At what strain along [100] under uniaxial stress does the volume per atom of ZrHfC2 (P4/mmm) come to 12.61 Å³, within 0.02 Å³? To find out, calculations were run with PBE in CP2K. Calculations are available only at the settings -4.5, -3, -1.5 and 0 %.

A first calculation at 0 % gives a value of 12.83 Å³. At this stage the value was too high. It is known that stretching a crystal usually gives it more volume. The search therefore turned to -3 %, and the result was 12.60 Å³. That result is within the tolerance, and the search is complete after two runs. An interpolation between the calculated points places the exact value of 12.61 Å³ at roughly -2.87 %.